The longitudinal speed of sound of 13 crystals that contain tin is calculated one by one with MACE-MPA-0 (MACE) until one reaches 5.06 km/s within 0.10 km/s. Listed below: candidates and mean atomic mass (known beforehand).

```
candidate     structure  mean atomic mass (u)
Si4GeSn            P3m1                    51
Si6GeSn2C3           Cm                    43
NiAuSn8            C222                   121
Si3Ge3SnC          Amm2                    54
Si18GeSn             Cm                    35
BaSr2Ti2SnO9       P3m1                    45
Ba3Hf2SnO9        P-3m1                    69
Ti4Pt4Sn3Pb       P-43m                   128
CoNiSn2           P-3m1                    89
SrCaSn2O6         Fm-3m                    46
Ga4CdSnO8         F-43m                    46
Cd2SnO4            Imma                    58
Zr3Sn3N8           Imm2                    53
```

Previous results for crystals that contain tin: higher mean atomic mass, mostly lower longitudinal speed of sound. Used to order the candidates. Began with Si6GeSn2C3, which gives 5.82 km/s. Above target. The next candidate, Cd2SnO4, has a higher mean atomic mass of 58 u and returns 5.05 km/s. This is the crystal sought. Search closed.